Searching crystals that contain titanium for a crystal of given density of states near the Fermi level

I looked for a crystal among 10 crystals that contain titanium whose density of states near the Fermi level is 0.23 states/eV per atom to within 0.03 states/eV per atom, computing one at a time with PBE in GPAW 26.7.0.

Each candidate's mean atomic mass is known in advance:

| candidate | structure | mean atomic mass (u) |
|---|---|---|
| Li3Ti2Zn3 | P4mm | 39.1 |
| TiPtSi | F222 | 90.3 |
| TiAl2 | I4/mmm | 33.9 |
| Sr2TiTaO6 | P4/mmm | 50.0 |
| TiNb | R-3m | 70.4 |
| CaTiPN | R3m | 33.2 |
| TiGe | NiAs type | 60.2 |
| TiTaCo2 | Pmm2 | 86.7 |
| TiMoSi4 | F222 | 42.7 |
| Ti4AlInC2 | P-6m2 | 44.7 |

Among crystals that contain titanium, those with a higher mean atomic mass have mostly had a higher density of states near the Fermi level in earlier results. That guides which candidate to try. Ti4AlInC2 goes first and gives a density of states near the Fermi level of 0.33 states/eV per atom. Since the value is too high, the next candidate is Li3Ti2Zn3, whose mean atomic mass is lower (39.1 u). Result: 0.84 states/eV per atom. The result of Li3Ti2Zn3 moved away from the target, so the mean atomic mass is only part of the picture. Since the value is too high, the next candidate is CaTiPN, whose mean atomic mass is lower (33.2 u). Result: 0.25 states/eV per atom. That is the one, so no further candidates need to be checked.